We want the biaxial strain in the (0001) plane at which CaMg2As2 (P-3m1) has a band gap of 1.10 eV, to within 0.01 eV. To find it we run WC in FLEUR at several settings. We did not relax the structures again here. They come from an earlier relaxation with PBEsol. Runs are possible only at -0.8, 0, +0.8 and +1.6 %.

At 0 % the result is 1.16 eV.

Above target. To learn which way the value moves, we run at +0.8 % as well and obtain 1.09 eV.

That meets the target of 1.10 eV within the tolerance, so no further runs are needed.